**Finding the biaxial strain in the (100) plane that gives Fe2CoNiB4 (Pm) a chosen density**

The task here is to find the biaxial strain in the (100) plane at which the density of Fe2CoNiB4 (Pm) comes to 7.44 g/cm³, within 0.01 g/cm³. We answer it by calculation with PBEsol in VASP 6.6.1. Only a discrete set of settings can be examined here, namely -1.5, -1, -0.5 and 0 %.

At 0 %, the starting point, the result is 7.39 g/cm³.

It helps here to recall that stretching a crystal usually lowers its density. The value obtained so far is too low, so the next run uses -0.5 %, on the side this indicates, and yields 7.43 g/cm³. This lies within the tolerance of the target, so the search ends after two runs.